**Search over biaxial strain in the (110) plane for a set mean nearest-neighbour distance of Cs3TaO8 (I-42m)**

The mean nearest-neighbour distance of Cs3TaO8 (I-42m) should come to 1.9100 Å (tolerance 0.0009 Å). The biaxial strain in the (110) plane is varied, and each setting is calculated with r2SCAN in VASP. The available settings are -1.5, 0, +1.5 and +3 %, and no others can be run.

Run 1, at +1.5 %, yields 1.9226 Å. Current value too high. As stretching a crystal usually moves its atoms apart, 0 % is the setting to try now. It gives 1.9181 Å. Drawing a straight line through the two latest results points to roughly -2.7 %. At -1.5 %, the nearest setting, the value is 1.9103 Å. That is within the tolerance of the target, so the search stops here.

In the order they were carried out, the runs were as follows.

```
strain (%)	mean nearest-neighbour distance (Å)
1.5	1.9226
0	1.9181
-1.5	1.9103
```